The task is to find the strain along [0001] under uniaxial stress that brings the mean nearest-neighbour distance of Zr3Hf3Al6C10 (P-3m1) to 2.1188 Å, within 0.0006 Å. Each run is a calculation with PBEsol in GPAW. Calculations are available only at the following settings: -3, -2, -1 and 0 %.

The first setting is 0 %. It gives 2.1314 Å. So far the result is too high. It is known that stretching a crystal usually moves its atoms apart. The search therefore moves to -1 %. The value there is 2.1267 Å. The last two runs define a straight line. It meets the target at roughly -2.7 %. The closest setting available is -3 %, with a result of 2.1185 Å. This is within the tolerance. No further run is needed.